For Si7GeC8 (P3m1), the band gap is to reach 3.488 eV, within 0.009 eV. The strain along [0001] under uniaxial stress needed for this is found with PBE0@PBE calculations in GPAW. All structures had first been relaxed with r2SCAN. Runs are available only at -1, 0, +1 and +2 %.

The first setting is −1 %. It gives 3.591 eV. Too high a result at the end of the range leaves only one direction open. The first run gave such a result. The next run therefore uses 0 %. It yields 3.546 eV.

By a linear estimate from the last two runs, the target lies at about +1.3 %. The next run is at +1 %, the closest setting. It gives 3.486 eV. This lies close enough to the target of 3.488 eV. The search stops after three runs.